The question here is which of 9 crystals that contain nitrogen has a minimum direct gap of 3.833 eV, to within 0.050 eV. We calculate the minimum direct gap for one candidate at a time with PBE0 in the unnamed code. Structures were not relaxed in these runs but taken from a prior relaxation with PBEsol. We already have the mean atomic mass for all the candidates. It is given in the table below.

```
candidate   structure  mean atomic mass (u)
NaScZn4N4        P2/m                 38.55
ScInN2         P4/mmm                 46.95
Al2GaInN4       P-42m                 36.82
Sc2GaInN4      P2_1/m                 41.31
Sc2AlInN4        R-3m                 35.97
BC2N           P222_1                 12.21
YSc2Al3N6          Cm                 28.65
Sc3AlIn2N6       P31m                 39.63
Sc4AlN5          R-3m                 27.68
```

Previous results for crystals that contain nitrogen point to a trend: a higher mean atomic mass mostly comes with a smaller minimum direct gap. The search follows this trend.

The search begins with Sc2GaInN4, giving 3.324 eV.

This is below the target, so we move to a crystal with a lower mean atomic mass, namely Al2GaInN4 (36.82 u), which gives 3.836 eV.

This is the crystal in question, found after two runs.